## Tuning the Fermi velocity of MoP (WC type) by strain along [0001] under uniaxial stress

At which strain along [0001] under uniaxial stress does the Fermi velocity of MoP (WC type) come to 6.100 ×10⁵ m/s, within 0.010 ×10⁵ m/s? We answer this with PW91 calculations in SIESTA. Calculations are available only at -0.8, 0, +0.8 and +1.6 %.

Starting at 0 %, we obtain 5.971 ×10⁵ m/s.

Since the result falls short of the target and the direction of change is not yet known, a second run follows at -0.8 %, yielding 5.880 ×10⁵ m/s.

Drawing a straight line through the last two results gives about +1.13 % for the target. At +0.8 %, the nearest setting available, the result is 6.049 ×10⁵ m/s.

A straight line through the last two runs reaches the target at about +1.28 %. The nearest available setting, +1.6 %, gives 6.105 ×10⁵ m/s.

The result meets the target of 6.100 ×10⁵ m/s within the tolerance, ending the search after four runs.